To find a minimum direct gap of 0.96 eV within 0.09 eV among 10 crystals that contain sulfur, we calculated the candidates one at a time with HSE06 in VASP. Before these calculations, all structures had been relaxed with PBE. For each candidate, the mean atomic mass is already available:

```
candidate      structure  mean atomic mass (u)
PtS             P4_2/mmc                   114
Mg2Zn2SeS3            Pm                    44
Pb2TeS            P4/mmm                   144
TiSO        half-Heusler                    32
Pb4SeS3             R-3m                   125
NaS                P-62m                    28
NaMn2InS4          I-42m                    47
TaNbAu2S6         Pmc2_1                    86
PbS               P6_3mc                   120
Cd3Te2S            I-4m2                   104
```

Since earlier results for crystals that contain sulfur show a higher mean atomic mass mostly going with a smaller minimum direct gap, the search follows that pattern when choosing candidates.

The first candidate is PtS, with a minimum direct gap of 1.69 eV. The result is above the target, so the next candidate should have a higher mean atomic mass. Pb4SeS3, with 125 u, comes out at 0.96 eV. This is the crystal the search was after, found after two runs.